Among 12 films with (11-20) faces that contain antimony, we want one whose band gap is 0.70 eV, within 0.07 eV. The band gap is calculated for each candidate in turn, with r2SCAN in the unnamed plane-wave code. From earlier calculations, the candidates have the following values of mean nearest-neighbour distance:

| candidate | crystal structure | film | mean nearest-neighbour distance (Å) |
|---|---|---|---|
| Ga4Sb2AsP(11-20) | – | 8 Å, P at the surface | 2.4475 |
| CaSb2O6(11-20) | P-31m | 8.0 Å | 1.9827 |
| InBiSbAs(11-20) | R3m | 6.2 Å | 2.8132 |
| In5Sb2P3(11-20) | R3m | 4.3 Å | 2.5819 |
| AlGa2InSb4(11-20) | R3m | 11.0 Å | 2.6700 |
| Sb(11-20) | R-3m | 6.6 Å | 2.7732 |
| GaInSb2(11-20) | R3m | 11.4 Å | 2.6922 |
| Ga2BSbAs2(11-20) | P3m1 | 3.9 Å | 2.2322 |
| In2SbP(11-20) | – | 8 Å, P at the surface | 2.7097 |
| ZnSnSbAs(11-20) | R3m | 8.5 Å | 2.5539 |
| AlIn4Sb3As2(11-20) | R3m | 9.0 Å | 2.6622 |
| Al3InSb3As(11-20) | R3m | 17.3 Å | 2.5857 |

Earlier results for films with (11-20) faces that contain antimony show that a larger mean nearest-neighbour distance mostly goes with a smaller band gap. We use that to guide the choice.

1. For the first candidate, AlIn4Sb3As2(11-20), the band gap is 1.14 eV.
2. Since the value is too high, we try InBiSbAs(11-20), which has a larger mean nearest-neighbour distance of 2.8132 Å. Result: 0.00 eV.
3. A straight line through the last two results puts the target at a mean nearest-neighbour distance of about 2.7205 Å. Of the crystals left, In2SbP(11-20) comes nearest, at 2.7097 Å, and it gives 0.00 eV.
4. Below target, so on to AlGa2InSb4(11-20), where the mean nearest-neighbour distance is smaller (2.6700 Å). It gives 0.81 eV.
5. The result is above target, so a larger mean nearest-neighbour distance is called for. GaInSb2(11-20) has 2.6922 Å and comes out at 0.74 eV.

This is the crystal we were looking for, so the search stops after five runs.